Finding a crystal with a set mean nearest-neighbour distance among crystals that contain niobium

Among 9 crystals that contain niobium, the aim was a mean nearest-neighbour distance of 2.033 Å to within 0.020 Å. Each candidate was calculated in turn with PET-OMAD-S in UPET. Below is the mean atomic mass of each candidate, which was known before the search.

```
candidate    structure  mean atomic mass (u)
LiNbO3          P4/mbm                    30
HfTiNb2C2N2       P3m1                    58
NbW7              Pm-3                   172
Nb2BiPS4         P-3m1                    69
Nb2SiC            Pmmn                    56
ScNbGa4           F222                    69
Ti3Ta2Nb2N7        R3m                    56
RbNbS3            Amm2                    55
Ta3NbSi4          Pmmm                    94
```

Earlier results for crystals that contain niobium showed that those with a higher mean atomic mass mostly had a larger mean nearest-neighbour distance, and this guided the choice. The search began with RbNbS3, at 2.502 Å. Too high: the next choice was LiNbO3, whose mean atomic mass was lower at 30 u. The result was 2.046 Å. LiNbO3 met the target with 2.046 Å, after two runs.